At what biaxial strain in the (001) plane is the mean nearest-neighbour distance of AlGaIn2O6 (Cm) equal to 1.942 Å, within 0.001 Å? We answer with r2SCAN runs in VASP. Runs are possible only at -2, -1, 0, +1 and +2 %.

We begin at 0 % and obtain 1.936 Å. With the value too low and given that stretching a crystal usually moves its atoms apart, the search moves to +1 %. Result: 1.942 Å. This lies within the tolerance, so the search ends after two runs.